Shortest interatomic distance of CsSnI3 (cubic perovskite) versus pressure: search for a target value

The shortest interatomic distance of CsSnI3 (cubic perovskite) should reach 2.98 Å, within 0.01 Å. The pressure needed for this is found by LDA calculations in the unnamed code. Runs can be made at -2, -1, 0, 0.3, 0.7, 1.5, 3, 5, 7.5 and 10 GPa and at no other settings.

The first run, at 0 GPa, gives 3.02 Å.
Because pressure usually brings the atoms closer together, a value that is too high points to the next setting, 1.5 GPa. It gives 2.95 Å.
A linear estimate from the last two runs gives about 0.86 GPa. The closest setting available is 0.7 GPa, which yields 2.98 Å.
This satisfies the target within tolerance, and the search ends.